# Selection of crystals of space group P4/mmm that contain rhodium with a given degree of spin polarisation near the Fermi level

We search 8 crystals of space group P4/mmm that contain rhodium for a degree of spin polarisation near the Fermi level of 89 %, within 3 %, calculating one candidate at a time with PBEsol in FLEUR MaX-R8.1.

The following table lists the mean atomic mass of each candidate, which is already available.

| candidate | mean atomic mass (u) |
|---|---|
| GdIn5Rh | 119 |
| Cu2PtRh | 106 |
| Rh2Pb2O5 | 78 |
| Al4CoNiRh2 | 54 |
| DyIn5Rh | 120 |
| Co2NiRh | 70 |
| SmIn5Rh | 118 |
| Co2RhW | 101 |

Since earlier results for crystals of space group P4/mmm that contain rhodium mostly pair a higher mean atomic mass with a higher degree of spin polarisation near the Fermi level, the candidates are chosen accordingly.

The search begins with SmIn5Rh. Its degree of spin polarisation near the Fermi level is 81 %.

This is too low, so a crystal with a higher mean atomic mass is next: DyIn5Rh, with a mean atomic mass of 120 u. It gives 88 %.

The target of 89 % is met by DyIn5Rh, with 88 %. The search took two runs.